The aim of this experiment is to find the strain along [001] under uniaxial stress at which InSb (zinc blende) has a uniaxial stress of 0.3 GPa, with a tolerance of 0.1 GPa. The runs use PET-OMat-S in UPET 0.3.1. Within this protocol, a run can be made at each of -2, -1, +1 and +2 %, and at no setting outside this list.

The first run, at −2 %, gives −0.5 GPa.

The present result is too low, and more stretching needs more tensile stress. This points to +1 % as the next setting. There the value comes out at 0.3 GPa. With this the target of 0.3 GPa is met within the tolerance, and the search is complete.